For KYMgN2 (P-4m2), we search for the pressure that gives a band gap of 1.35 eV within 0.01 eV. The calculations use PBEsol in VASP. The available settings are 0, 1, 2, 3 and 4 GPa, and no others.

The search begins at 0 GPa, where the result is 1.09 eV. A first result below the target at the outermost setting leaves only one direction open. The search therefore turns to 2 GPa and finds 1.23 eV.

From a linear estimate through the last two runs, the target lies at about 3.7 GPa. The closest setting we can use is 4 GPa, which gives 1.35 eV. This lies within the tolerance of the target, so the search ends.

All runs discussed above appear below, listed in the order in which they ran.

| pressure (GPa) | band gap (eV) |
|---|---|
| 0 | 1.09 |
| 2 | 1.23 |
| 4 | 1.35 |